LDA calculations in VASP 6.6.1 locate the share of Te replaced by S that gives PbTe (rock salt) a volume per atom of 26.9 Å³, within 0.4 Å³. The setup permits calculations at 0, 25, 50, 75 and 100 % and at no other settings.

The first run, at 0 %, gives 32.6 Å³.

The search opens at the extreme end of the range, and the result there is too high. That leaves settings on one side only. We run 25 % next and obtain 30.9 Å³.

The linear estimate from the last two runs puts the target near 84 %. We run the closest setting, 75 %, and get 27.1 Å³.

The result lies within the tolerance, which ends the search after three runs.

The table below lists every run described above, in the order we made them.

```
share replaced (%)  volume per atom (Å³)
0                                   32.6
25                                  30.9
75                                  27.1
```